Among 11 crystals of space group Pm that contain silicon, we look for one with a density within 0.090 g/cm³ of 7.083 g/cm³. Calculations with PBE in VASP are run for one candidate at a time. Each candidate's mean atomic mass is already available, as the table shows.

\begin{tabular}{lr}
\hline
candidate & mean atomic mass (u) \\
\hline
ZrHfTi2Si4 & 59.72 \\
Zr3Si3N8 & 33.57 \\
CoPd3Si2Ge2 & 72.45 \\
V2Pd2Si3Ge & 58.95 \\
SiGe2SnO8 & 35.00 \\
ZrNbRu2Si2 & 73.74 \\
ZrTiTa2Ir4Si4 & 115.18 \\
HfCoNi2Si4 & 58.39 \\
Co3Ni5Si8 & 43.43 \\
TiPd2PtSi4 & 71.02 \\
Zr2Nb2Si3Ge & 65.64 \\
\hline
\end{tabular}

Earlier results for crystals of space group Pm that contain silicon show that those with a higher mean atomic mass mostly have a higher density. This guides the choice.

Our first choice is SiGe2SnO8, and its density is 5.822 g/cm³. Too low. A higher mean atomic mass should help, so the next candidate is Co3Ni5Si8, with a mean atomic mass of 43.43 u. It gives 5.997 g/cm³. The result is below the target. We therefore turn to a crystal with a higher mean atomic mass, namely HfCoNi2Si4 (58.39 u), and obtain 7.043 g/cm³. This is the crystal we were looking for, so the search ends here.